For GaCuSe2 (I-42d), we look for the pressure that brings the density to 5.505 g/cm³, allowing a deviation of 0.020 g/cm³, and we do so by running PET-OMat-S calculations in UPET 0.3.1. We should keep in mind that runs are possible only at 0, 1, 2, 3 and 4 GPa.

We begin at 3 GPa, where the calculation yields 5.588 g/cm³.
To correct a value that is too high, we use the fact that pressure raises the density. It points to 2 GPa as the next setting, for which we find 5.511 g/cm³.
That falls within the tolerance, so no further runs are needed, and the search is complete after two runs.